A target volume per atom for CsCaF3 (cubic perovskite): search over the biaxial strain in the (001) plane

The task is set for CsCaF3 (cubic perovskite). At which biaxial strain in the (001) plane does its volume per atom come to 18.7 Å³, within 0.1 Å³? Calculations with MACE-MPA-0+D3(BJ) in MACE 0.3.16 are used to answer this. Only the settings -2, -1, 0, +1 and +2 % are available for runs.

First, 0 % is tried. It gives 19.0 Å³. The present value is too high. The side to search is set by a known relation: stretching a crystal usually gives it more volume. Accordingly -2 % is used. It yields 18.4 Å³. A straight line through the last two results points to about -1.0 %. The closest available setting, -1 %, gives 18.7 Å³. With this, the tolerance is met after three runs. No further runs are made.